Goal: find a crystal among 8 crystals of space group R-3m with a degree of spin polarisation near the Fermi level of 40 % ± 2 %. Each candidate gets its own optB86b-vdW run in VASP 6.6.1. The geometries used here were relaxed with PBEsol first. Here is the known mean atomic mass for every candidate:

```
candidate  mean atomic mass (u)
Mn3Fe4                     55.5
FeCo3                      58.2
FeNi3                      58.0
NiRh                       80.8
FePt3                     160.3
NaNiO2                     28.4
FeNi                       57.3
FePd3                      93.8
```

Past results on crystals of space group R-3m point one way. A higher mean atomic mass usually comes with a lower degree of spin polarisation near the Fermi level, and that helps decide what to try. FePd3 goes first and comes out at 24 %. That's too low, so next is a crystal with a lower mean atomic mass: NiRh, at 80.8 u. It gives 16 %. Against the rule of thumb, NiRh moved away from the target. Mean atomic mass is a guide, not the whole story. Since the value is below the target, I choose Mn3Fe4, whose mean atomic mass is lower at 55.5 u. Its result is 41 %. This result fits, so this crystal is the answer and the search ends.